The aim is to find, by calculation with PBE+D3(BJ) in Quantum ESPRESSO, the biaxial strain in the (0001) plane for which the volume per atom of Mg2AsI (R3m) equals 30.13 Å³ within 0.10 Å³. Calculations are available at -3, -1.5, 0, +1.5 and +3 % and at no other settings.

At 0 %, the starting point, the result is 30.70 Å³. With the current result too high, the next step follows from the fact that stretching a crystal usually gives it more volume. That step is −3 %, and its value is 29.45 Å³. A linear estimate from the last two results puts the target near −1.4 %. The closest setting that can be used is −1.5 %, where the result is 30.07 Å³. The target of 30.13 Å³ is thereby met within the tolerance, after three runs in all.